We searched among 9 crystals of space group I4/mmm for one with a density of 4.569 g/cm³, within 0.200 g/cm³, calculating the density with PBEsol in VASP 6.6.1 for one candidate at a time. For all candidates, the mean atomic mass is available in advance and is summarized below.

| candidate | mean atomic mass (u) |
|---|---|
| La2P | 102.93 |
| Y4AlN5 | 45.26 |
| Na3Sb | 47.68 |
| Pr2ZnO4 | 58.74 |
| V2Sn | 73.53 |
| NiCu2Ru | 71.71 |
| Zr2TaC3 | 66.57 |
| Ti2Zn | 53.70 |
| TaNb2 | 122.25 |

Earlier results for crystals of space group I4/mmm link a higher mean atomic mass to a higher density in most cases, and this tendency served as a guide in choosing among them.

The search started with Na3Sb, whose density comes out as 3.080 g/cm³. This is below the target, so we turned to a crystal with a higher mean atomic mass, namely Zr2TaC3 (66.57 u), which gives 9.155 g/cm³. A straight line through the last two results puts the target at a mean atomic mass of about 52.31 u. Of those left, Ti2Zn comes nearest (53.70 u), and it gives 5.742 g/cm³. With the aim of reaching 4.569 g/cm³, the search was guided by a rule that, together with the values computed so far, narrows the mean atomic mass of the wanted crystal to between 47.68 u and 53.70 u. Since no candidate left untried has a mean atomic mass in this window, the search stops at this point. In three runs, the nearest value was 5.742 g/cm³, found for Ti2Zn.